## Selection of a crystal by Fermi velocity from crystals of the CsCl type that contain tungsten

The task was to identify which of 8 crystals of the CsCl type that contain tungsten has a Fermi velocity of 3.2 ×10⁵ m/s within 0.2 ×10⁵ m/s. The Fermi velocity was computed successively for individual candidates with PBEsol in the unnamed plane-wave code. The following table gives the mean nearest-neighbour distance of the candidates, taken from earlier calculations.

| candidate | mean nearest-neighbour distance (Å) |
|---|---|
| WSi | 2.6248 |
| CoW | 2.5720 |
| NiW | 2.5695 |
| VW | 2.6397 |
| MnW | 2.5716 |
| NbW | 2.7759 |
| WMo | 2.7202 |
| TaW | 2.7788 |

Earlier results establish a tendency within crystals of the CsCl type that contain tungsten: those with a larger mean nearest-neighbour distance mostly have a higher Fermi velocity. The candidates were chosen with this in mind.

1. The search started with WSi, whose Fermi velocity comes out as 4.8 ×10⁵ m/s.
2. Since the result is too high, NiW, whose mean nearest-neighbour distance is smaller at 2.5695 Å, was calculated next, giving 3.2 ×10⁵ m/s.

As this value matches the target within the tolerance, the search ends with this crystal, after two runs in total.